### A crystal with a prescribed band gap from among crystals that contain scandium

Among 8 crystals that contain scandium, I looked for one with a band gap of 1.32 eV within 0.02 eV, calculating the band gap with HSEsol in VASP for one candidate at a time. All calculations start from structures that I relaxed previously with rev-vdW-DF2.

The mean atomic mass of each candidate is already known and is listed in the table below.

| candidate | structure | mean atomic mass (u) |
|---|---|---|
| ScGe2SbS5 | P3m1 | 52 |
| Sc2GeSb2S7 | P-3m1 | 53 |
| Sc2Ge2Se5 | P-3m1 | 70 |
| Sc2Ge2S5 | P-3m1 | 44 |
| Sc2GeSb2Se7 | P-3m1 | 80 |
| ScGeSb3Te7 | P3m1 | 115 |
| Sc3GeSbSe7 | P3m1 | 74 |
| Sc2Ge2Te5 | P-3m1 | 97 |

I chose candidates using a trend seen in earlier results for crystals that contain scandium: those with a higher mean atomic mass mostly have a smaller band gap.

My first calculation was for ScGe2SbS5, giving 1.06 eV.

With the result too low, I selected Sc2Ge2S5, which has a lower mean atomic mass of 44 u. It yielded 1.32 eV.

The crystal thus meets the criterion, and the search was complete after two runs.